Finding a crystal with a given ionisation energy among films that contain iodine

The task: find one of 16 films that contain iodine whose ionisation energy is 5.821 eV, within 0.100 eV. We calculate candidates one by one with HSE06@PBE in GPAW. The geometries are those relaxed with PBEsol, not with the method used for the values.

Earlier work gives us the band gap for all candidates. The table collects them.

| candidate | crystal structure | film | band gap (eV) |
|---|---|---|---|
| Rb2Na3I5(110) | – | 11 Å, Rb at the surface | 4.0 |
| K2Tl3I5(110) | – | 15 Å, K at the surface | 2.4 |
| In2Tl3I5(110) | – | 15 Å, In at the surface | 1.4 |
| InTlI2(010) | – | 12 Å, Tl at the surface | 1.8 |
| AlGaAg2As2I2(100) | C2 | 9.2 Å | 1.2 |
| Cs2TeI6(111) | Fm-3m | 6.7 Å | 2.3 |
| BaSrPI(11-20) | R3m | 9.2 Å | 2.0 |
| KSr2AsI2(11-20) | P-6m2 | 4.5 Å | 1.8 |
| CsTlICl(110) | P4mm | 6.8 Å | 4.0 |
| Zn2PI(11-20) | P3m1 | 8.1 Å | 2.8 |
| Cd2PI(11-20) | R3m | 8.7 Å | 2.1 |
| Cs2RbI3(110) | I4/mmm | 15.1 Å | 4.8 |
| KI(001) | rock salt | 7.0 Å | 5.0 |
| Cs3I2Br(110) | P4/mmm | 12.5 Å | 4.6 |
| BaSrI2F2(010) | P2_1/m | 4.6 Å | 5.4 |
| Li3Ag2I5(001) | – | 15 Å, Ag at the surface | 1.9 |

Among films that contain iodine, a larger band gap mostly goes with a higher ionisation energy, as earlier results show. This guides our next pick.

First we calculate KI(001). We get 6.454 eV. Too high. CsTlICl(110) has a smaller band gap, 4.0 eV. Its result is 5.324 eV. Fit a straight line to the last two results. The target sits at a band gap of about 4.4 eV. Cs3I2Br(110), with 4.6 eV, is the best match left and yields 5.737 eV. This is the crystal we are looking for, so the search ends.